### Locating the shear strain between [0001] and [11-20] at which Co4Si3Ge (R3) reached the desired mean nearest-neighbour distance

The question was at which shear strain between [0001] and [11-20] the mean nearest-neighbour distance of Co4Si3Ge (R3) would reach 2.303 Å, within 0.001 Å. Calculations with PBEsol in GPAW 26.7.0 were used to answer it. Only the settings 0, +1.2, +2.4 and +3.6 % were open to calculation.

Starting at 0 %, the calculation gave 2.320 Å.

The first run used the extreme setting at one end of the available range, and its value was already too high. Only settings on one side of it could therefore bring the value down, and the next run used +1.2 %, which gave 2.315 Å.

The last two runs, joined by a straight line, pointed to about +4.1 %. The next run was therefore made at +3.6 %, the nearest setting available, and gave 2.303 Å.

With this value inside the tolerance, the search was complete after three runs.